Target: a volume per atom of 14.36 Å³ for NaIO4 (I4_1/a), with a tolerance of 0.02 Å³. We vary the biaxial strain in the (001) plane and calculate each case with PET-OMAD-S in UPET. Only -1, -0.5, 0, +0.5 and +1 % are possible settings for a run here.

The first run, at 0 %, gives 14.44 Å³. The current value is too high, and stretching a crystal usually gives it more volume. So the next run uses -1 %. The result is 14.29 Å³. From the last two runs, a straight line gives about -0.53 %. Closest available is -0.5 %, which gives 14.36 Å³. This is close enough to 14.36 Å³, within the tolerance. The search ends after three runs.